**Finding the pressure that gives ScB2 (P6/mmm) the wanted volume per atom**

At which pressure does ScB2 (P6/mmm) have a volume per atom of 9.85 Å³? We accept a deviation of 0.03 Å³. The calculations use PBE in GPAW. Only the settings 0, 3, 6 and 12 GPa can be used for the runs.

The search starts at 0 GPa, with a result of 10.01 Å³. The current value is too high. Because pressure lowers the volume per atom, the next setting is 3 GPa. This run gives 9.86 Å³. This is close enough to 9.85 Å³. We stop after two runs.